# Step by step: matching a target Young's modulus among crystals that contain gallium

Our goal is a crystal with a Young's modulus of 47.50 GPa, within 3.00 GPa, chosen from 10 crystals that contain gallium. The calculations use PET-OMAD-S in UPET 0.3.1, and we run them for one candidate at a time. The table below lists the formation energy of each candidate, known from earlier calculations.

```json
[
  {"candidate": "AlGa5In2As6N2 (Cm)", "formation energy (eV/atom)": -0.248},
  {"candidate": "Ga2In5P7 (R3m)", "formation energy (eV/atom)": -0.234},
  {"candidate": "Sc4Ga3PN8 (Pm)", "formation energy (eV/atom)": -1.057},
  {"candidate": "Sc4GaN5 (I4/mmm)", "formation energy (eV/atom)": -1.685},
  {"candidate": "Ga13Ge2 (R-3m)", "formation energy (eV/atom)": 0.085},
  {"candidate": "AlGa3In2Sb6 (P31m)", "formation energy (eV/atom)": -0.092},
  {"candidate": "LiGaGe (half-Heusler)", "formation energy (eV/atom)": -0.292},
  {"candidate": "GaInAsN (I2_12_12_1)", "formation energy (eV/atom)": -0.130},
  {"candidate": "Ti2GaSi (P6_3/mmc)", "formation energy (eV/atom)": -0.330},
  {"candidate": "GaIn3Te4 (Pmmm)", "formation energy (eV/atom)": -0.272}
]
```

Earlier calculations on crystals that contain gallium show a trend that guides our choice: crystals of this kind with a higher formation energy mostly have a lower Young's modulus.

The first candidate is AlGa5In2As6N2. Its Young's modulus comes out as 98.71 GPa. Since the value exceeds the target, the next candidate should have a higher formation energy. The calculation for Ga13Ge2, whose formation energy is 0.085 eV/atom, gives 48.02 GPa. Because this result is within the tolerance, this crystal is the one we were looking for.